Screening crystals that contain nickel for a target mean nearest-neighbour distance

The aim is to identify, among 15 crystals that contain nickel, a crystal whose mean nearest-neighbour distance is 2.2864 Å within 0.0300 Å. Candidates are calculated sequentially with PET-OMat-S, using UPET.

The candidates and their known mean atomic mass are listed below.

```
candidate   structure  mean atomic mass (u)
CdNiO2         P4/mmm                    51
Al8Cd2NiPt       P2/m                    58
YNi2Si2        I4/mmm                    52
Ni6SbS2          I4mm                    60
NiAuSn2            R3                   123
Li2NiW2O8         P-1                    44
MnCoNi2          Pmmm                    58
TiNi6SiGe5      P-6m2                    61
ZrNiSiGe       Pmn2_1                    63
MnNiPd2O4        C2/m                    49
TbYNi4          F-43m                    80
NaFeNiAs2       I-4m2                    57
TaCoNiRu         Pmmm                   100
CoNiRu2          P2/m                    80
ZnNi2Ge       Heusler                    64
```

Within crystals that contain nickel, earlier results associate a higher mean atomic mass mostly with a larger mean nearest-neighbour distance, which guides the choice.

The search begins with ZnNi2Ge, which gives 2.5162 Å. The result is too high. The next candidate therefore has a lower mean atomic mass: Li2NiW2O8, at 44 u, which gives 1.9082 Å. The last two results, taken on a straight line, reach the target at a mean atomic mass of approximately 56 u. The candidate closest to this value is NaFeNiAs2 (57 u), for which the result is 2.4940 Å. Joining the two latest results by a straight line gives a mean atomic mass of roughly 52 u for the target. Among those left, YNi2Si2, with 52 u, lies nearest. Its result is 2.4524 Å. With the value too high, the next choice is MnNiPd2O4, whose mean atomic mass of 49 u is lower. The calculation gives 1.9718 Å. This is below the target, so a crystal with a higher mean atomic mass is taken next: CdNiO2, with a mean atomic mass of 51 u. It gives 2.2721 Å. This lies within the tolerance, which identifies this crystal as the one sought.